**Searching crystals of space group R-3c for a target minimum direct gap**

Among 11 crystals of space group R-3c, we are looking for a minimum direct gap of 4.234 eV, within 0.100 eV, calculating one candidate after another with WC in GPAW. Before these calculations, we relaxed all structures with PBEsol.

The table gives the known mean atomic mass of each candidate.

| candidate | mean atomic mass (u) |
|---|---|
| ZnCO3 | 25.1 |
| CdGeO3 | 46.6 |
| Ca4PdSe6 | 67.3 |
| LiNbO3 | 29.6 |
| In2O3 | 55.5 |
| Sc2O3 | 27.6 |
| LiTaO3 | 47.2 |
| Ga2O3 | 37.5 |
| ScBO3 | 20.8 |
| Ca4PdO6 | 33.0 |
| Al2O3 | 20.4 |

Among crystals of space group R-3c, a higher mean atomic mass has mostly gone with a smaller minimum direct gap in earlier results, so that is our guide here.

1. We began with Ga2O3, whose minimum direct gap comes out at 2.908 eV.
2. Too low. Going to a lower mean atomic mass, we tried ZnCO3 (25.1 u) and got 4.566 eV.
3. The straight line through the last two results reaches the target at a mean atomic mass of about 27.6 u, so Sc2O3, with 27.6 u, is next. It comes out at 4.276 eV.

This is the one we were looking for, found after three runs.